### Which pressure gives SnPbTeSe (R3m) the volume per atom we want?

I want the volume per atom of SnPbTeSe (R3m) to come to 27.8 Å³, within 0.1 Å³, and I search for the pressure that achieves this with LDA calculations in GPAW. For this exercise, runs are possible at 0, 1, 2 and 3 GPa only.

I begin with 0 GPa, which yields 28.7 Å³. The value so far is too high. Since pressure lowers the volume per atom, I know which side to search on, and I try 2 GPa next. It gives 27.8 Å³. That is within the tolerance, which ends the search.